# Density of WO3 (P6/mmm) as a function of strain along [11-20] under uniaxial stress

Goal: find the strain along [11-20] under uniaxial stress at which the density of WO3 (P6/mmm) equals 6.566 g/cm³ to within 0.010 g/cm³. Method: PET-MAD-S 1.6 calculations in UPET. Only the following settings can be used in a run: -2.4, -1.2, 0, +1.2 and +2.4 %.

The first setting tried is 0 %, which gives 6.455 g/cm³. The next run uses −2.4 % and gives 6.568 g/cm³. This choice follows from two facts: the value so far is too low, and stretching a crystal usually lowers its density. The target is reached at −2.4 %, where the result is 6.568 g/cm³. This required two runs. Exactly 6.566 g/cm³ would lie at about −2.36 %, by interpolation between the runs.